## Finding a crystal with a chosen maximum zone-centre phonon frequency without LO shift among crystals of space group R3m

This section records a search among 13 crystals of space group R3m for one with a maximum zone-centre phonon frequency without LO shift of 276.1 cm⁻¹, with a tolerance of 20.0 cm⁻¹. Candidates are calculated one after another with MACE-MPA-0 using MACE. The table below gives the bulk modulus of each candidate, taken from earlier calculations.

<table>
<tr><th>candidate</th><th>bulk modulus (GPa)</th></tr>
<tr><td>Sc3AlGaN5</td><td>212.3</td></tr>
<tr><td>GaIn4As2P3</td><td>60.4</td></tr>
<tr><td>NaAgO</td><td>52.1</td></tr>
<tr><td>BaZrPI</td><td>34.2</td></tr>
<tr><td>MgTiNi2Bi2</td><td>76.5</td></tr>
<tr><td>BaHfS2</td><td>50.2</td></tr>
<tr><td>Ti2Si3C5</td><td>185.8</td></tr>
<tr><td>TaVSiC</td><td>176.1</td></tr>
<tr><td>TiNb2Co7Mo3</td><td>187.6</td></tr>
<tr><td>EuGdO2</td><td>74.8</td></tr>
<tr><td>Mg3AlGaO6</td><td>147.8</td></tr>
<tr><td>NbVSiC</td><td>175.5</td></tr>
<tr><td>Al2CS</td><td>99.6</td></tr>
</table>

Previous work on crystals of space group R3m shows that a higher bulk modulus usually goes with a higher maximum zone-centre phonon frequency without LO shift. Within crystals of space group R3m, this serves as a guide when choosing which candidate to calculate.

Beginning with Ti2Si3C5, the result is 763.1 cm⁻¹. Since the result exceeds the target, BaZrPI is chosen next for its lower bulk modulus of 34.2 GPa. Its value is 263.8 cm⁻¹. This is the crystal sought, as its value is close enough to 276.1 cm⁻¹.